Calculations with PET-OMAD-S, run in UPET, can tell us at which biaxial strain in the (010) plane the mean nearest-neighbour distance of TiGeO4 (Cmmm) comes to 1.9023 Å, within a tolerance of 0.0009 Å. Only the following settings can be computed: -0.5, 0, +0.5 and +1 %.

At 0 %, the starting point, the result is 1.9096 Å. The value so far is too high. Since stretching a crystal usually moves its atoms apart, the next setting to try is −0.5 %, on the side this points to. It gives 1.9024 Å. This result is within the tolerance, which brings the search to an end.